Using SevenNet-0 in SevenNet 0.13.0, we look for the biaxial strain in the (0001) plane at which the maximum zone-centre phonon frequency without LO shift of MgZnNF (P-6m2) equals 456 cm⁻¹ to within 3 cm⁻¹. Keep in mind that calculations are available only at -3, -2, -1 and 0 %, so the answer has to be one of these settings.

We start at −1 % and obtain 434 cm⁻¹.

Since the result lies below the target and a single run shows no trend, we add a run at −2 %. It gives 457 cm⁻¹. That is close enough to the target of 456 cm⁻¹, and the search ends after two runs.